Of 12 point defects in crystals that contain molybdenum, one is sought whose change in volume per atom comes to −0.389 %, within 0.090 %. Each candidate is calculated in turn with PBE+D3(BJ) in VASP.

The following table lists the distance to the site's neighbours for every candidate, taken from earlier calculations.

```
candidate   crystal structure                                                              defect  mean distance to neighbours (Å)
WMo3Se4S4                P3m1                                          Ta-doped, cell of 36 atoms                             2.55
TaMoTe2S2               P-6m2                                          Nb-doped, cell of 24 atoms                             2.80
MoTeS                   P-3m1                                          Bi-doped, cell of 24 atoms                             2.86
WMoSeS3                  P3m1                                                              25% Bi                             2.96
MoSeS                   P-3m1  Sb-doped, −3% biaxial strain in the (0001) plane, cell of 24 atoms                             2.64
Mo2TeSeS2                P3m1                                          Br-doped, cell of 24 atoms                             2.64
TaMoSe4                 P-6m2                                          Bi-doped, cell of 24 atoms                             2.88
MoTeSe                     Pm                                                            12.5% Sb                             2.93
ReMoSe2S2                C2/m                                                            12.5% Sb                             2.77
MoS2                 P6_3/mmc                                                            6.25% As                             2.53
W3MoTe4Se4                 Cm                                                            12.5% Sb                             2.77
Mo4TeS7                    Pm                                                            12.5% Re                             2.50
```

Among point defects in crystals that contain molybdenum, a larger distance to the site's neighbours has mostly gone with a larger change in volume per atom in earlier results, and the search uses this as a guide.

The search starts with Mo4TeS7 with 12.5% Re, which gives −0.957 %. This is too low, so the next candidate has a larger distance to the site's neighbours: Ta-doped WMo3Se4S4, at 2.55 Å. It gives 0.462 %. The last two results, joined by a straight line, call for a distance to the site's neighbours near 2.52 Å. Among those left, MoS2 with 6.25% As (2.53 Å) is closest. It gives −0.435 %. Its result meets the target of −0.389 % within the tolerance, and the search among the crystals ends.